For Pt2Si (P-62m), a lattice parameter c of 3.5823 Å is wanted, with a tolerance of 0.0030 Å. The share of Pt replaced by Ni is changed from run to run, and the lattice parameter c is calculated each time with HSE06 in the unnamed plane-wave code. Calculations can be run only at the following settings: 0, 5.56, 8.33 and 16.67 %.

To begin with, a calculation is made at 8.33 %. It gives 3.5559 Å.

This value is too low. From a single run it cannot be told in which direction to go, so a second run is made at 0 %. It gives 3.5821 Å. The result is close enough to the target, 3.5823 Å, and no further runs are needed. In total, two runs were made.